I search for the biaxial strain in the (0001) plane that brings the density of Pt6Si2Ge (P31m) to 15.855 g/cm³ ± 0.006 g/cm³, calculating with r2SCAN+rVV10 in VASP 6.6.1. The settings I can compute are limited to 0, +0.75, +1.5 and +2.25 %.

Run one, at 0 %: 15.973 g/cm³. So far the result is too high. Because stretching a crystal usually lowers its density, the next run used +0.75 %. It gives 15.919 g/cm³. From a straight line through the last two points, the target lies at roughly +1.64 %. I use +1.5 % and get 15.872 g/cm³. The value moved the right way but stopped short, so I try +2.25 %, further along. It gives 15.853 g/cm³. That is within the tolerance, so the search ends here.